Finding the biaxial strain in the (0001) plane that sets the density of MoSe2 (R3m)

We wish to know the biaxial strain in the (0001) plane at which the density of MoSe2 (R3m) comes to 7.197 g/cm³, give or take 0.006 g/cm³. Calculations with LDA, carried out in CP2K, will settle the question. The calculations can be carried out only at the following settings: -0.5, 0, +0.5 and +1 %.

A first calculation at 0 % yields 7.151 g/cm³.

It is known that stretching a crystal usually lowers its density. With the present result too low, that points us towards -0.5 %, and the calculation there gives 7.194 g/cm³.

The value is now close enough to 7.197 g/cm³, and no further runs are needed.